Searching crystals of two elements for a given minimum direct gap

Which of 12 crystals of two elements has a minimum direct gap of 1.76 eV, within 0.10 eV? The minimum direct gap is calculated with MS-B86bl in VASP 6.6.1, one candidate at a time. Candidates with their known mean atomic mass:

| candidate | structure | mean atomic mass (u) |
|---|---|---|
| WO3 | ReO3 type | 58.0 |
| CdSe | R3m | 95.7 |
| BeO | P4_2/mnm | 12.5 |
| HfO2 | Pnma | 70.2 |
| TeO3 | R-3c | 43.9 |
| CdS | wurtzite | 72.2 |
| SiSn | P3m1 | 73.4 |
| SiC | P3m1 | 20.0 |
| CdS | R3m | 72.2 |
| CdTe | R3m | 120.0 |
| CaBr2 | fluorite | 66.6 |
| GaP | wurtzite | 50.3 |

Earlier results for crystals of two elements show that those with a higher mean atomic mass mostly have a smaller minimum direct gap. This guides the choice of candidate. The search starts with SiSn, which gives 0.63 eV. That is too low, so the next candidate has a lower mean atomic mass: WO3, at 58.0 u. It gives 1.74 eV. That matches 1.76 eV within the tolerance. The search stops after two runs.